To identify which of 9 crystals that contain lanthanum has a maximum zone-centre phonon frequency without LO shift of 736 cm⁻¹, within 20 cm⁻¹, candidates are calculated singly with PBE in VASP.

For every candidate, the mean atomic mass is known in advance, as listed here.

<table>
<tr><th>candidate</th><th>structure</th><th>mean atomic mass (u)</th></tr>
<tr><td>LaScGa2O6</td><td>P4/mmm</td><td>42</td></tr>
<tr><td>LaLuAl2O6</td><td>R32</td><td>46</td></tr>
<tr><td>LaFe3Si2</td><td>P6/mmm</td><td>60</td></tr>
<tr><td>KLaTi2O6</td><td>I-42m</td><td>37</td></tr>
<tr><td>La2AlCu</td><td>P4/mmm</td><td>92</td></tr>
<tr><td>LaZnPO</td><td>P4/nmm</td><td>63</td></tr>
<tr><td>La3AlGe</td><td>Pm-3m</td><td>103</td></tr>
<tr><td>LaBiS3</td><td>P3m1</td><td>89</td></tr>
<tr><td>LaLuSO2</td><td>P3m1</td><td>76</td></tr>
</table>

Earlier results for crystals that contain lanthanum show that a higher mean atomic mass mostly comes with a lower maximum zone-centre phonon frequency without LO shift. This trend guides the choice of candidates.

First, LaLuSO2 is calculated. Its maximum zone-centre phonon frequency without LO shift is 673 cm⁻¹.

The value lies below the target, so LaZnPO, whose mean atomic mass is lower at 63 u, is calculated next. It gives 436 cm⁻¹.

Against the rule of thumb, LaZnPO moved the result away from the target. The mean atomic mass is therefore not the only factor, and the search goes on. Since the value falls short of the target, a crystal with a lower mean atomic mass is chosen next. This is LaScGa2O6, at 42 u, which gives 790 cm⁻¹.

A linear estimate based on the last two results points to a mean atomic mass of about 45 u, and LaLuAl2O6, the nearest remaining candidate at 46 u, yields 732 cm⁻¹.

The search ends here, since this crystal meets the target within the tolerance.